A crystal with the wanted lattice parameter c among crystals of space group Pmm2 that contain carbon

Using VASP with SCAN, I went through 9 crystals of space group Pmm2 that contain carbon one at a time to find one with a lattice parameter c of 5.4377 Å, within 0.0500 Å.

Here is the known mean atomic mass for every candidate:

| candidate | mean atomic mass (u) |
|---|---|
| Ta2SiC | 100 |
| TiNbW2C4 | 70 |
| TaNbCN | 75 |
| Si2Ge3Pb2C | 88 |
| HfNbW2C4 | 86 |
| NbW2MoC4 | 76 |
| Si2Ge3Sn2C | 65 |
| NbMoCN | 54 |
| W2SiC | 102 |

Past results on crystals of space group Pmm2 that contain carbon point one way. A higher mean atomic mass usually comes with a larger lattice parameter c, and that helps decide what to try.

Candidate 1 is Ta2SiC, with a lattice parameter c of 6.4445 Å. Too high. Going to a lower mean atomic mass, I picked Si2Ge3Sn2C (65 u), which gives 5.5579 Å. A straight line through the last two results puts the target at a mean atomic mass of about 60 u. Among the remaining candidates, NbMoCN comes nearest, at 54 u. It gives 5.0930 Å. Nothing found after three runs. The goal was 5.4377 Å, and the results point to a mean atomic mass somewhere between 54 u and 65 u. No candidate left to try sits in that range. The nearest value came from Si2Ge3Sn2C, with 5.5579 Å.